The aim is to find the share of Zn replaced by Mg at which the lattice parameter a of ZnSiN2 (Pna2_1) comes to 5.3083 Å, within 0.0010 Å. Calculations with PBE in VASP are used for this. The available settings are limited to 0, 25, 50, 75 and 100 %, and no runs can be made at other values.

At 75 %, the first calculation yields 5.3012 Å. The result falls short of the target. To find which way to go, a further run is made at 50 %, which gives 5.2924 Å. A straight line through the last two runs reaches the target at about 95 %. The nearest setting available is 100 %, which gives 5.3088 Å. This value meets the tolerance, and no further runs are needed.